Finding the biaxial strain in the (10-10) plane that gives Ga4PN3 (P3m1) its wanted volume per atom

This search targets a volume per atom of 13.220 Å³, within 0.040 Å³, for Ga4PN3 (P3m1). The variable is the biaxial strain in the (10-10) plane, and PBE calculations in VASP 6.6.1 supply each value. We restrict the runs to -4.5, -3, -1.5 and 0 %, and no intermediate settings are computed.

A first run at 0 % returns 13.784 Å³. The search now has a value that is too high. Because stretching a crystal usually gives it more volume, it turns to -1.5 %, and this run produces 13.507 Å³. A linear estimate places the target at about -3.1 %. Taking the nearest available setting, -3 %, we obtain 13.246 Å³. This meets the target of 13.220 Å³ within the tolerance, so no further runs are needed.